This entry follows a search among 11 barium-doped crystals for a substitution energy of 1.8 eV, to within 0.4 eV. Each candidate was calculated in turn with HSE06 in the unnamed plane-wave code.

For reference, here is the change in volume per atom of every candidate, taken from previous calculations.

\begin{tabular}{lrrr}
\hline
candidate & crystal structure & defect & change in volume (\%) \\
\hline
ZrO2 & P4\_2/nmc & Ba-doped, cell of 48 atoms & 3.7 \\
Hf3N4 & I-43d & Ba-doped, cell of 28 atoms & 9.9 \\
TiN & rock salt & Ba-doped, cell of 54 atoms & 4.2 \\
Na2Ge3P3 & C2/m & Ba-doped, cell of 32 atoms & 2.4 \\
SrTiO3 & I4/mcm & Ba-doped, cell of 40 atoms & 6.9 \\
SrGa2Te4 & Cccm & Ba-doped, cell of 28 atoms & 1.7 \\
MgO2 & Pa-3 & Ba-doped, cell of 48 atoms & 5.0 \\
KNbO3 & Amm2 & Ba-doped, cell of 30 atoms & -1.5 \\
CaWO4 & I4\_1/a & Ba-doped, cell of 24 atoms & 7.4 \\
CaAl2Ni3 & P6/mmm & Ba-doped, cell of 36 atoms & 1.8 \\
SrSiO3 & cubic perovskite & Ba-doped, cell of 40 atoms & 1.4 \\
\hline
\end{tabular}

The choice is guided by earlier results for barium-doped crystals. In these, crystals with a larger change in volume per atom mostly also have a higher substitution energy.

1. The search begins with Ba-doped KNbO3, which gives −1.8 eV.
2. Below the target, so the search turns to a larger change in volume per atom. For Ba-doped SrSiO3, with a change in volume per atom of 1.4 %, the result is 1.4 eV.

This crystal meets the target of 1.8 eV and is the one we wanted. The search took two runs.